The goal is an effective hole mass of 2.941 mₑ, within 0.070 mₑ. There are 16 crystals of space group Cm to choose from, and each is calculated with PBE in VASP only when needed. The table below lists the band gap of every candidate, taken from earlier calculations.

| candidate | band gap (eV) |
|---|---|
| YAl3P4 | 1.6 |
| AlGaIn3As2P3 | 0.5 |
| Lu4Te3O3 | 1.0 |
| Mg4Zn3HgTe6Se2 | 1.0 |
| Al3GaAs3P | 1.4 |
| Al8In2SbAs4P5 | 0.8 |
| ZnCd5S6 | 1.1 |
| MgCdSeS | 1.7 |
| Y3ScZrHfO10 | 4.4 |
| Al2GaInSiO8 | 2.2 |
| AlInSbP | 0.4 |
| Al2GaIn5As2P6 | 0.4 |
| Na2Bi2TeS3 | 1.1 |
| Zn3CdSeS3 | 1.4 |
| Sc2AlGaN4 | 1.0 |
| HfSi4C5 | 1.3 |

To pick the next candidate, we use a trend seen in earlier results for crystals of space group Cm: a larger band gap mostly comes with a larger effective hole mass.

The search begins with Sc2AlGaN4, whose effective hole mass is 0.422 mₑ.

The result is too low, so the search moves to a larger band gap. For Al2GaInSiO8, with 2.2 eV, the value is 2.945 mₑ.

This crystal matches the target of 2.941 mₑ within the tolerance, so it is the one we were looking for.